Goal: find, among 15 crystals that contain bromine, a crystal whose bulk modulus is 19 GPa within 1 GPa. Calculations use SevenNet-l3i5 in SevenNet 0.13.0, one candidate at a time.

Previous calculations give these mean nearest-neighbour distances for the candidates.

```
candidate          structure  mean nearest-neighbour distance (Å)
RbKBr2                P4/mmm                                3.555
Cs3KBr4                Im-3m                                3.748
Cs2Rb3KBr6              Cmmm                                3.631
Cs2CuPBr6             P4/mmm                                2.839
KBrO4                 I4_1/a                                1.859
LiCuBr2               P4/mmm                                2.704
Cs2HfI3Br3               R3m                                3.038
Rb6Br5Cl                C2/m                                3.578
Cs2HgPBr6             P4/mmm                                2.933
CsKSn2Br6             P4/mmm                                3.165
CsRb3K2Br6              Cmmm                                3.556
KPbBr3      cubic perovskite                                3.231
MoTeBr                 F-43m                                2.723
Cs2RbBr3              I4/mmm                                3.584
Bi4AsBrO4               C2/m                                2.423
```

Previous data on crystals that contain bromine link a larger mean nearest-neighbour distance to a lower bulk modulus in most cases, and that steers which candidate comes next. Starting with CsRb3K2Br6, the result is 14 GPa. Too low. Next is KPbBr3, which has a smaller mean nearest-neighbour distance (3.231 Å), giving 19 GPa. After two runs, KPbBr3 hits the target of 19 GPa with 19 GPa.